Search for a target density among crystals of space group F-43m

Among 12 crystals of space group F-43m, a crystal is sought whose density equals 2.997 g/cm³, within 0.300 g/cm³. Each candidate is calculated in turn with PBE in VASP. For all candidates, the mean atomic mass is known already, as listed here.

```json
[
  {"candidate": "RbHfC4", "mean atomic mass (u)": 52.0},
  {"candidate": "Mg5ZrN2", "mean atomic mass (u)": 30.1},
  {"candidate": "LiTa4O", "mean atomic mass (u)": 124.5},
  {"candidate": "Si5P", "mean atomic mass (u)": 28.6},
  {"candidate": "TmI4", "mean atomic mass (u)": 135.3},
  {"candidate": "Ge5As", "mean atomic mass (u)": 73.0},
  {"candidate": "Ti4HBr", "mean atomic mass (u)": 45.4},
  {"candidate": "Ta2Be", "mean atomic mass (u)": 123.6},
  {"candidate": "GeBiO4", "mean atomic mass (u)": 57.6},
  {"candidate": "FeBiO4", "mean atomic mass (u)": 54.8},
  {"candidate": "ScPdC4", "mean atomic mass (u)": 33.2},
  {"candidate": "Pt3Ir4", "mean atomic mass (u)": 193.4}
]
```

Guided by earlier results for crystals of space group F-43m, in which a higher mean atomic mass mostly came with a higher density, the search picks its candidates accordingly.

1. For the first candidate, FeBiO4, the density comes out as 7.725 g/cm³.
2. Too high a result leads to Si5P, a candidate with a lower mean atomic mass (28.6 u). The calculation gives 3.088 g/cm³.

In total two runs were needed to find the crystal that was looked for.